You wanted to know what biaxial strain in the (010) plane brings the mean nearest-neighbour distance of SiGeSn2O8 (Cmmm) to 1.8567 Å, give or take 0.0010 Å. I ran MACE-MPA-0 calculations in MACE 0.3.16 to find out. We can run at -1.5, -1, -0.5 and 0 %, but not at anything in between or beyond those.

I started at 0 %, which gave 1.8802 Å. Because stretching a crystal usually moves its atoms apart, a value that is too high tells you which side of the range to search. I therefore went to -0.5 % and got 1.8721 Å.

A straight line through the last two runs reaches the target at about -1.45 %. The nearest available setting is -1.5 %, which gave 1.8561 Å. That falls within the tolerance, so no further runs were needed.